## Finding the thickness of a film with (11-20) faces for a target net spin moment per atom in NiCu (R-3m)

Target: a net spin moment per atom of 0.23 μB ± 0.01 μB for NiCu (R-3m), by adjusting the thickness of a film with (11-20) faces. Calculations: PBE, Quantum ESPRESSO. Settings available for runs: 3.8, 5, 6.3 and 7.5 Å. Intermediate values are not covered.

We start at 7.5 Å and obtain 0.20 μB. 6.3 Å is tried next and gives 0.21 μB. It was the only direction left, because the first run used an extreme setting and its value was too low. The direction was right, the step too short. At 5 Å, further on, the result is 0.23 μB. This is within the tolerance, so the search ends.